Target: an in-plane stress of −3.45 GPa for In2Cd3SiO8 (Cm), within 0.30 GPa. Setting: biaxial strain in the (100) plane. Method: MACE-MPA-0 in MACE. Runs can be done only at -2, -1, +1 and +2 %, and at no other settings.

Run one is at −1 % and comes out at −1.53 GPa. −2 % comes next, because the value is too high and more stretching needs more tensile stress. This run gives −3.57 GPa. Close enough to −3.45 GPa, so no further runs are needed. For exactly −3.45 GPa, interpolating between the runs gives a setting of about −1.94 %.